At what pressure does the lattice parameter a of Mg4As2O9 (P-3) reach 5.0364 Å, within 0.0040 Å? Calculations with PBE in the unnamed plane-wave code were used to find out. Bear in mind that we can only look at 0, 2, 4, 6 and 8 GPa, since those are the settings for which runs can be done here.

The search begins at 2 GPa, which gives 5.0579 Å. The value so far is too high. Since pressure usually shortens the lattice parameters, the next setting to try is 6 GPa, which gives 5.0198 Å. From the last two runs, a linear estimate places the target at about 4.3 GPa. At 4 GPa, the closest available setting, the result is 5.0383 Å. This is within the tolerance of the target, so the search stops here after three runs.